We want the pressure at which the change in volume per atom of WSiO5 (I4mm) reaches -3.5 %, within 0.4 %, and we find it with PET-OMat-S calculations in UPET 0.3.1. We can only run calculations at 5, 10, 15 and 20 GPa, so those are the settings we have to work with.

We start at 20 GPa and get -12.1 %. Starting at an end of the range, we get a value that is too low. That leaves one direction to search in. 15 GPa comes next and gives -9.3 %. A straight line through our last two results says about 4.6 GPa. We pick 5 GPa, the setting nearest to it, and get -3.3 %. This one lands close enough to -3.5 %, inside the tolerance, and the search ends.